For MgZnCd2Te4 (Cm), the thickness of a film with (010) faces was sought at which the electron affinity equalled 3.33 eV to within 0.02 eV. The electron affinity was calculated with PBE using VASP. No settings other than 4.6, 6.9, 9.2 and 11.5 Å could be used for the runs.

At 11.5 Å, the initial calculation yielded 3.81 eV. Because the opening run sat at an extreme of the range and its result exceeded the target, the search continued from the one side left open. Setting 6.9 Å was tried next and yielded 3.67 eV. The last step had gone in the right direction but not far enough, so the next run was made further on, at 4.6 Å. It gave 3.33 eV. The value was within the tolerance, so the search concluded after three runs.